Selection among aluminium vacancies by defect formation energy

The task is to find, among 10 aluminium vacancies, one with a defect formation energy of 12.1 eV ± 0.4 eV. The candidates are calculated one after another with r2SCAN in the unnamed code.

Earlier calculations have already determined the outward shift of the neighbours of each candidate. These values are listed here.

```
candidate    crystal structure                                                      defect  mean outward shift of neighbours (Å)
ZnAl3GaCdO8                R3m                                Al vacancy, cell of 27 atoms                                  0.19
AlGaBi2                   P3m1                                Al vacancy, cell of 35 atoms                                 −0.32
TiNbAl6                   C2/m  Al vacancy (next to 8 Al, 1 Nb and 3 Ti), cell of 23 atoms                                 −0.03
Ti2NbAl9                  C2/m                  Al vacancy (site 5 of 5), cell of 35 atoms                                 −0.02
Al2GaAs2P                   Cm         Al vacancy (next to 2 As and 2 P), cell of 35 atoms                                 −0.04
Al3InO6                     R3                  Al vacancy (site 1 of 3), cell of 39 atoms                                  0.22
CrAl                    P4/nmm                                Al vacancy, cell of 31 atoms                                 −0.03
AlW2N                 P6_3/mmc                                Al vacancy, cell of 31 atoms                                  0.00
Al2O3                      R3m                  Al vacancy (5-fold site), cell of 34 atoms                                  0.06
ZrAl3                   I4/mmm                  Al vacancy (site 2 of 3), cell of 39 atoms                                 −0.03
```

For aluminium vacancies, earlier results indicate that a larger outward shift of the neighbours mostly goes with a higher defect formation energy. The search uses this relation.

1. The first candidate is the Al vacancy in Al2GaAs2P. Its defect formation energy comes out as 4.9 eV.
2. The result is below the target. The next candidate should have a larger outward shift of the neighbours, and the Al vacancy in Al3InO6 (outward shift of the neighbours 0.22 Å) gives 12.4 eV.

Its result lies within the tolerance, so this is the crystal that was looked for.